For Si3Ge (P3m1), I want to know at which strain along [0001] under uniaxial stress the uniaxial stress equals 1.57 GPa to within 0.30 GPa. I run MACE 0.3.16 with MACE-MPA-0 at a series of settings to find out. My runs are restricted to -1.6, -0.8, +0.8 and +1.6 %.

I started at +1.6 %, which gives 2.79 GPa. The value so far was too high. Since more stretching needs more tensile stress, I moved to +0.8 %, on the side this points to, and obtained 1.42 GPa. That is close enough to the target of 1.57 GPa, and the search ends here.